## Finding the strain along [001] under uniaxial stress that gives AlP (zinc blende) a chosen basal-plane lattice thermal conductivity at 300 K

At what strain along [001] under uniaxial stress does the basal-plane lattice thermal conductivity at 300 K of AlP (zinc blende) come to 84.7 W/(m K), give or take 0.2 W/(m K)? This search answers the question with PBEsol calculations run in VASP 6.6.1. Runs are available at -2, -1, +1 and +2 % and at no other settings.

We begin at +2 % and obtain 83.4 W/(m K). With the starting setting at the edge of what is available and its result below the target, the search can only proceed in one direction. It moves to +1 %, where the calculation returns 84.8 W/(m K). That is within the tolerance, and the search stops here, after two runs in total.